### Tuning the strain normal to the plane of Ge (diamond) by biaxial strain in the (001) plane

Goal: a strain normal to the plane of 0.819 % for Ge (diamond), within 0.100 %, by choice of biaxial strain in the (001) plane. The runs are done with PBEsol in Quantum ESPRESSO 7.5. Only the settings -1.5, -0.75, +0.75 and +1.5 % are available for runs.

At +1.5 %, the first calculation yields −1.157 %. So far the result is too low. We know that a crystal that is stretched in a plane usually gets thinner across it. This points to −0.75 % as the next setting, which gives 0.569 %.

The step helped but was too small. At −1.5 % the result is 1.130 %. Between the neighbouring settings −1.5 % and −0.75 % the result passes the target of 0.819 %, yet neither falls within the tolerance. The closer one is −0.75 %, at 0.569 %. By linear interpolation the target would be reached at about −1.08 %.